This section looks for the biaxial strain in the (001) plane at which the mean nearest-neighbour distance of BaHf2SnO6 (Pmm2) is 2.162 Å, within 0.001 Å. All runs use r2SCAN in VASP 6.6.1. The accessible settings are limited to -0.8, 0, +0.8 and +1.6 %, and no intermediate values can be run.

A first run at +1.6 % yields 2.171 Å. Because stretching a crystal usually moves its atoms apart, a value that is too high indicates which side to search next. The choice is 0 %, giving 2.153 Å.

From a linear estimate through the last two runs, the target lies near +0.80 %. The run at +0.8 %, the closest available, gives 2.162 Å. Here the result falls within the tolerance, which concludes the search.

In order of execution, the runs discussed so far are summarized below.

```
strain (%)  mean nearest-neighbour distance (Å)
1.6                                       2.171
0                                         2.153
0.8                                       2.162
```